For VRuBi2O6 (P4/mmm), the volume per atom is to be brought to 11.36 Å³, within 0.03 Å³, by varying the pressure. Calculations with PBEsol in the unnamed plane-wave code supply the values. Calculations are available only at 0, 4, 8 and 12 GPa.

Starting at 0 GPa, the calculation returns 11.77 Å³. The current result is too high, and pressure lowers the volume per atom. This points to 4 GPa as the next setting. The run there gives 11.55 Å³. A straight line through the last two runs reaches the target at about 7.5 GPa. The nearest available setting is 8 GPa, which gives 11.35 Å³. This is within the tolerance, and the search ends.

The table gives every run in order of execution.

| pressure (GPa) | volume per atom (Å³) |
|---|---|
| 0 | 11.77 |
| 4 | 11.55 |
| 8 | 11.35 |